Selecting by lattice parameter c from a set of crystals of space group I4mm that contain oxygen

Problem: among 9 crystals of space group I4mm that contain oxygen, find one with a lattice parameter c within 0.200 Å of 8.275 Å. Method: LDA, in the unnamed plane-wave code, calculating one candidate after another.

The table below lists the candidates with their mean atomic mass, which is already known.

```json
[
  {"candidate": "YBiTeO2", "mean atomic mass (u)": 91.50},
  {"candidate": "GaBiTeO2", "mean atomic mass (u)": 87.66},
  {"candidate": "SrLaCuO4", "mean atomic mass (u)": 50.58},
  {"candidate": "InBiSeO2", "mean atomic mass (u)": 86.95},
  {"candidate": "WSnO5", "mean atomic mass (u)": 54.65},
  {"candidate": "SrGdCuO4", "mean atomic mass (u)": 53.20},
  {"candidate": "InBiTeO2", "mean atomic mass (u)": 96.68},
  {"candidate": "K2TaNbO6", "mean atomic mass (u)": 44.80},
  {"candidate": "InBiSO2", "mean atomic mass (u)": 77.57}
]
```

For crystals of space group I4mm that contain oxygen, earlier results suggest that the lattice parameter c tends to be larger when the mean atomic mass is higher. We let this guide the search.

Our first choice is InBiTeO2, which gives 12.567 Å.

The result is above the target. The next candidate should have a lower mean atomic mass, so we take SrLaCuO4 (50.58 u) and obtain 12.182 Å.

Too high. We therefore choose K2TaNbO6, whose mean atomic mass is lower (44.80 u), and find 7.923 Å.

After three runs, the search ends without finding the crystal. The rule we followed and the values already computed point to a mean atomic mass somewhere between 44.80 u and 50.58 u. None of the remaining candidates lies in that window. Of all the results, that of K2TaNbO6 came closest, at 7.923 Å.